Which of 14 crystals of space group Cmmm has a Fermi velocity of 3.2 ×10⁵ m/s, within 0.1 ×10⁵ m/s? The Fermi velocity is calculated with PBEsol in Quantum ESPRESSO, one candidate at a time. Previous calculations provide the volume per atom for each candidate, shown in the table.

| candidate | volume per atom (Å³) |
|---|---|
| HfTiSi2 | 15.61 |
| AgPd3 | 15.04 |
| Cr3Ge | 12.04 |
| Nb2WMo | 16.37 |
| Fe3Ni | 10.96 |
| Ni3Ag | 12.00 |
| ZrSi | 17.48 |
| CoNi3 | 10.38 |
| FeNi2Pt | 11.99 |
| AgIr3 | 14.55 |
| Fe2PdPt | 13.30 |
| Fe3Co | 11.03 |
| HfTiC2 | 11.62 |
| TaAl3 | 16.08 |

Earlier results for crystals of space group Cmmm show that those with a larger volume per atom mostly have a higher Fermi velocity. This guides the choice of candidates. The calculation for ZrSi, the first candidate, yields 4.8 ×10⁵ m/s. The value exceeds the target, so the next candidate has a smaller volume per atom. AgPd3, at 15.04 Å³, gives 3.4 ×10⁵ m/s. Linear estimate: volume per atom ≈ 14.69 Å³. Closest remaining candidate: AgIr3, at 14.55 Å³. Result: 3.2 ×10⁵ m/s. The target is met by AgIr3, at 3.2 ×10⁵ m/s, found after three runs.